At which strain along [0001] under uniaxial stress does the volume per atom of W4Se5S3 (P3m1) reach 19.90 Å³, within 0.02 Å³? Calculations with MACE-MPA-0+D3(BJ) in MACE 0.3.16 are used to find out. The accessible settings are limited to 0, +0.75, +1.5 and +2.25 %.

Run one is made at 0 % and gives 19.51 Å³. The value so far is too low. Since stretching a crystal usually gives it more volume, the next setting is +1.5 %. It gives 19.77 Å³. A linear estimate from the last two results puts the target near +2.25 %. The closest setting available, +2.25 %, gives 19.90 Å³. This meets the tolerance. The search is complete.

The following table summarises each run in turn, from first to last.

```
strain (%),volume per atom (Å³)
0,19.51
1.5,19.77
2.25,19.90
```